A worked search: effective hole mass across crystals that contain indium

Our question: which of 11 crystals that contain indium has an effective hole mass of 1.412 mₑ, within 0.020 mₑ? We calculate the effective hole mass for one candidate at a time, with LDA in SIESTA. Before these calculations, each structure was relaxed with r2SCAN.

The table below lists the band gap for each candidate. These values come from earlier calculations.

| candidate | structure | band gap (eV) |
|---|---|---|
| Ba2YInSe5 | Cmc2_1 | 1.1 |
| ScAlInN3 | P3m1 | 1.1 |
| ScInO3 | R32 | 2.8 |
| AlGaInN3 | P6_3mc | 1.1 |
| Ga4In4As3P5 | Amm2 | 0.4 |
| YIn4N5 | I4/m | 0.5 |
| Sc2AlInN4 | C2/m | 1.5 |
| Y2ScInN4 | Cccm | 0.7 |
| YScIn2N4 | R-3m | 1.8 |
| Ga5InP6 | P3m1 | 1.1 |
| AlInP2 | R3m | 1.2 |

In earlier results for crystals that contain indium, band gap and effective hole mass mostly rise together. So we pick candidates by their band gap.

Candidate one is AlInP2, with a result of 0.249 mₑ. To bring the value up, the next candidate has a larger band gap: ScInO3 (2.8 eV). The result is 1.413 mₑ. This crystal meets the target, 1.412 mₑ, and we stop after two runs.